For TiSi2 (Fddd) I look for the pressure at which the Grüneisen parameter comes to 1.559, within 0.006, using PBEsol calculations in VASP. The runs I have available cover 0, 4, 8 and 12 GPa and nothing in between.

My first calculation is at 8 GPa. It gives 1.470.

That is too low, and a single run does not tell me which way to go, so I try 0 GPa next. This gives 1.556. That is within the tolerance, so I stop here.